At what biaxial strain in the (001) plane does the volume per atom of TaMo5 (Cmmm) reach 15.891 Å³, to within 0.030 Å³? This is answered with a series of MACE-MPA-0 calculations in MACE. Only the settings -1, 0, +1 and +2 % are available for runs in this workflow.

At 0 %, the initial run yields 16.096 Å³.

At this point the result is too high. It is known that stretching a crystal usually gives it more volume, so the search moves to −1 %, obtaining 15.895 Å³.

With 15.895 Å³ at −1 %, the target of 15.891 Å³ is met and the search stops after two runs.